Zn (fcc): finding the pressure for a given shortest interatomic distance

Target: a shortest interatomic distance of 2.688 Å for Zn (fcc), within 0.005 Å. Variable: pressure. Method: PBEsol in the unnamed code. Runs can be made only at -2, -1, 0, 0.3, 1.5, 3, 7.5 and 10 GPa. Settings in between cannot be run.

The search begins at 0 GPa, with a result of 2.714 Å. Because pressure usually brings the atoms closer together and the current value is too high, the next setting to try is 7.5 GPa. This yields 2.650 Å. From the last two runs, a straight line puts the target at about 3.05 GPa. At 3 GPa the value is 2.685 Å. This lies within the tolerance. The search ends.